To find a crystal among 12 crystals that contain potassium with a linear thermal expansion coefficient at 300 K of 35.94 ×10⁻⁶/K, within 1.00 ×10⁻⁶/K, the candidates were calculated one by one with PBEsol, using VASP.

The shear modulus of each candidate was already known from earlier calculations and is listed below.

| candidate | structure | shear modulus (GPa) |
|---|---|---|
| CsK3Cl4 | Pm-3m | 9 |
| K3P | P6_3/mmc | 7 |
| KCdBi | P4/nmm | 11 |
| KLuS2 | R-3m | 32 |
| KZnP | P6_3/mmc | 29 |
| K3Cu3P2 | R-3m | 14 |
| KCdSb | P4/nmm | 13 |
| K2PtBr4 | P4/mmm | 7 |
| K2HgSnTe4 | I-42m | 10 |
| K8Te3Se | Pm-3m | 7 |
| KLiS | P4/nmm | 19 |
| K2PtCl4 | P4/mmm | 8 |

Among crystals that contain potassium, earlier results had shown that a higher shear modulus was mostly accompanied by a smaller linear thermal expansion coefficient at 300 K. I used this to choose the next candidate.

The search began with KCdSb, which gave 24.19 ×10⁻⁶/K.

The result was too low. A candidate with a lower shear modulus was therefore chosen, K3P at 7 GPa, and it gave 35.57 ×10⁻⁶/K.

The calculation for K3P gave 35.57 ×10⁻⁶/K, which met the target of 35.94 ×10⁻⁶/K after two runs.